## Strain along [010] under uniaxial stress required for a given minimum direct gap of LuYSi2O7 (C2)

At which strain along [010] under uniaxial stress does the minimum direct gap of LuYSi2O7 (C2) come to 4.757 eV, within 0.007 eV? Calculations with PBEsol, performed in VASP, are used to answer this. Only the following settings can be evaluated: 0, +0.75, +1.5 and +2.25 %.

The first run, at +1.5 %, gives 4.772 eV.

With the value too high and only one run available, the correct direction is unknown. A run at +2.25 % gives 4.736 eV.

The search ends without a setting that satisfies the tolerance. Between the adjacent settings +1.5 % and +2.25 % the result crosses 4.757 eV, but neither value is close enough. Of the two, +1.5 % comes closest with 4.772 eV. Interpolating linearly, the target would be reached at about +1.81 %.